The goal is a crystal with an electron affinity of 3.98 eV, within 0.04 eV. The candidates are 11 films that contain arsenic. We compute them one after another with PBE in SIESTA. All structures had been relaxed with PBEsol before these calculations.

Known values of the band gap, from earlier calculations, are listed for each candidate in the table.

| candidate | crystal structure | film | band gap (eV) |
|---|---|---|---|
| CdAs2O6(11-20) | P-31m | 9.8 Å | 1.53 |
| Ga3SbAs2(100) | Imm2 | 8.3 Å | 0.94 |
| Al3Ga2As4P(100) | I-4m2 | 8.0 Å | 1.08 |
| Al4GaAs5(100) | Imm2 | 8.0 Å | 1.18 |
| AlIn4As2P3(11-20) | R3m | 6.2 Å | 0.59 |
| GaIn4Sb3As2(11-20) | R3m | 4.4 Å | 1.33 |
| Hg2AsI(11-20) | R3m | 6.7 Å | 1.93 |
| Ga3In2As5(100) | I-4m2 | 4.1 Å | 1.35 |
| In2AsP(11-20) | P3m1 | 8.4 Å | 1.47 |
| GaAlAs2(11-20) | R3m | 8.0 Å | 1.10 |
| Al3In2As5(11-20) | R3m | 4.1 Å | 1.84 |

Previous results on films that contain arsenic indicate that the electron affinity is mostly smaller where the band gap is larger. The search relies on this trend. Our first candidate, Hg2AsI(11-20), yields 3.27 eV. Since the value is below the target, we try In2AsP(11-20), with a smaller band gap of 1.47 eV. This gives 3.70 eV. The last two results define a straight line. It meets the target at a band gap of roughly 1.17 eV. We take Al4GaAs5(100) (1.18 eV), the nearest candidate left, and obtain 3.99 eV. This crystal is therefore the one sought, and the search ends.